At what pressure is the band gap of AlInO3 (P6_3/mmc) equal to 2.407 eV, within 0.008 eV? LDA calculations in CP2K give the answer. The available settings are 0, 1.5, 3 and 4.5 GPa, and no others can be run.

Starting at 0 GPa gives 2.353 eV.

Starting at the extreme setting left a value that is too low. Every remaining setting lies on one side. The next run uses 1.5 GPa and gives 2.406 eV. This meets the target of 2.407 eV within the tolerance, and the search ends after two runs.